Task: among 8 crystals of space group F-43m that contain oxygen, find one whose transverse speed of sound is 1.472 km/s, within 0.080 km/s. Candidates are computed one after another. We use MACE-MPA-0+D3(BJ) in MACE.

Each candidate's volume per atom was calculated before. The values are listed here.

```
candidate	volume per atom (Å³)
BaSrZrPdO6	13.682
ZnTeO4	27.733
ZnIn4CdO8	13.593
BaTaSbO6	14.245
Mg4TiSiO8	10.078
ZnAl4CdO8	10.066
TiSiO4	20.717
ZnSO4	20.361
```

Among crystals of space group F-43m that contain oxygen, a larger volume per atom mostly goes with a lower transverse speed of sound. Earlier results show this. We use it to pick the next candidate.

1. The first candidate is ZnSO4. Its transverse speed of sound comes out as 2.063 km/s.
2. Too high. The next candidate needs a larger volume per atom. We take TiSiO4, at 20.717 Å³. The result is 3.728 km/s.
3. TiSiO4 did not behave as expected. Its value moved away from the target. The volume per atom alone does not decide the result. We continue. With the result too high, ZnTeO4 is selected for its larger volume per atom (27.733 Å³). Its calculated value is 1.525 km/s.

This crystal is the one we were looking for. The search ends.